At which share of S replaced by Te does the mean nearest-neighbour distance of CdS (zinc blende) reach 2.553 Å, within 0.010 Å? This is determined by calculations with LDA in VASP 6.6.1. No settings other than 0, 25, 50, 75 and 100 % were considered in the calculations.

The value obtained in the first run, at 75 %, is 2.631 Å. The value is too high. Since one run does not show which way to go, a second run is made at 50 %. It gives 2.592 Å.

By a linear estimate from the last two runs, the target lies at about 25 %. The run is made at the nearest available setting, 25 %, and gives 2.549 Å. The deviation from the target is within the tolerance. The search was therefore closed.